### Finding the biaxial strain in the (0001) plane that gives Si5SnC6 (P3m1) a wanted minimum direct gap

Question: at what biaxial strain in the (0001) plane is the minimum direct gap of Si5SnC6 (P3m1) equal to 2.57 eV, within 0.01 eV? Method: GFN1-xTB calculations with tblite. Only the settings 0, +0.75, +1.5 and +2.25 % are available for runs.

The search begins at +1.5 %, which gives 2.60 eV. This is above the target, but one point does not give a direction. A second run at 0 % gives 2.53 eV. A straight line through the last two runs reaches the target at about +0.86 %. The nearest available setting is +0.75 %, which gives 2.57 eV. That is close enough to the target of 2.57 eV, and we are done after three runs.